# Which crystal to pick among crystals that contain iron for a target elastic constant C11

Among 10 crystals that contain iron, the task is to find one with an elastic constant C11 of 312.3 GPa, within 7.0 GPa. Candidates were run with WC in SIESTA 5.4.2, one by one. Earlier calculations give the following values of formation energy for the candidates.

```
candidate     structure  formation energy (eV/atom)
TaFeSb     half-Heusler                     −0.2632
FeSi              P2_13                     −0.5747
AlFeBi2O6            R3                     −1.8257
TaFe3             Fm-3m                     −0.1131
NbFeSb     half-Heusler                     −0.3221
FeAu3        Cu3Au type                      0.2233
Fe3Au        Cu3Au type                      0.1660
VFeSb      half-Heusler                     −0.1679
FeTe          rock salt                      0.5515
FeRh          CsCl type                     −0.0307
```

The choice is guided by earlier results for crystals that contain iron. In these, crystals with a higher formation energy mostly have a lower elastic constant C11. First in line is NbFeSb. Its elastic constant C11 is 337.1 GPa. The result lies above the target. We therefore moved to a higher formation energy and tried TaFe3 (−0.1131 eV/atom), which gives 311.8 GPa. This crystal is the one we were looking for, so the search stops here.